# Selection of crystals that contain silicon with a given electronic permittivity

Among 12 crystals that contain silicon, a crystal with an electronic permittivity within 0.20 of 2.33 is sought. Each candidate is calculated in turn with PBE, using the unnamed plane-wave code.

Values of the band gap for all candidates were available from earlier calculations and are collected below.

| candidate | band gap (eV) |
|---|---|
| HfSi2N4 (Cc) | 1.88 |
| Si9Ge3N16 (P1) | 3.73 |
| SiPN3 (Amm2) | 1.30 |
| Si4GePbN8 (Pm) | 1.43 |
| Mg2SiO4 (spinel) | 4.77 |
| SnSiO4 (I4_1/amd) | 1.96 |
| Ba2SiN2Cl2 (C2/m) | 2.69 |
| Rb2SiF6 (Fm-3m) | 6.95 |
| ZnSiN2 (P2_1/c) | 2.99 |
| SiO2 (P3_121) | 5.68 |
| SiSn3C4 (P-43m) | 1.60 |
| Si2GeN4 (I-42d) | 3.08 |

Among crystals that contain silicon, a larger band gap has mostly gone with a lower electronic permittivity in earlier results, and the search uses this as a guide.

Starting with HfSi2N4, the result is 6.34.

The value is too high, so we turn to SiO2, whose band gap is larger at 5.68 eV. Its result is 2.43.

The search ends with SiO2, whose value of 2.43 meets the target after two runs.